## Candidate search by change in volume per atom across gold-doped crystals

Question: which of 8 gold-doped crystals has a change in volume per atom of 1.7 %, within 0.1 %? The change in volume per atom is calculated for one candidate at a time with r2SCAN in the unnamed plane-wave code.

From earlier calculations, the distance to the site's neighbours of each candidate is:

| candidate | crystal structure | defect | mean distance to neighbours (Å) |
|---|---|---|---|
| Cu2HgSiTe4 | I-42m | Au-doped, cell of 40 atoms | 2.7347 |
| Cd5HgO6 | C2/m | Au-doped, cell of 36 atoms | 2.2891 |
| Cs3K2AgSb2 | R-3m | Au-doped, cell of 32 atoms | 2.6806 |
| VIr3 | I4/mmm | Au-doped, cell of 32 atoms | 2.7628 |
| AlPt3 | Cu3Au type | Au-doped, cell of 32 atoms | 2.7819 |
| SiC | zinc blende | Au-doped, cell of 54 atoms | 2.1210 |
| SrGa2NiPt | P4/nmm | Au-doped, cell of 30 atoms | 2.5769 |
| Ni4W | I4/m | Au-doped, cell of 30 atoms | 2.6084 |

Within gold-doped crystals, the distance to the site's neighbours and the change in volume per atom have tended to move in opposite directions: those with a larger distance to the site's neighbours mostly have a smaller change in volume per atom. This informs the choice.

First up is Au-doped Cs3K2AgSb2, at -0.3 %. Next, Au-doped Cd5HgO6, picked for its smaller distance to the site's neighbours of 2.2891 Å because the last value was too low. It returns 1.7 %. The crystal meets the requirement, so no further candidates are checked. Total: two runs.